Which biaxial strain in the (11-20) plane gives Mn2TeSe (P-6m2) the volume per atom I wanted

To find the biaxial strain in the (11-20) plane that brings the volume per atom of Mn2TeSe (P-6m2) to 20.97 Å³ (within 0.02 Å³), I ran a series of PBE calculations in GPAW. For this I'm restricted to runs at -1, -0.5, 0, +0.5 and +1 %.

I started at 0 % and got 21.11 Å³. So far the value is too high. We know that stretching a crystal usually gives it more volume, so the next setting I tried was −0.5 %. It gave 20.98 Å³. That meets the target within the tolerance, after two runs.